# Uniaxial stress of Si3N4 (I-43d) as a function of strain along [111] under uniaxial stress

We search for the strain along [111] under uniaxial stress that brings the uniaxial stress of Si3N4 (I-43d) to 5.013 GPa ± 1.000 GPa, using LDA in SIESTA 5.4.2. No settings other than -2, -1, +1 and +2 % can be run.

The search begins at -1 %, with a result of -5.242 GPa.

Because more stretching needs more tensile stress, a value that is too low points to +1 % as the next setting. That run gives 5.052 GPa. This is within the tolerance, so the search ends after two runs.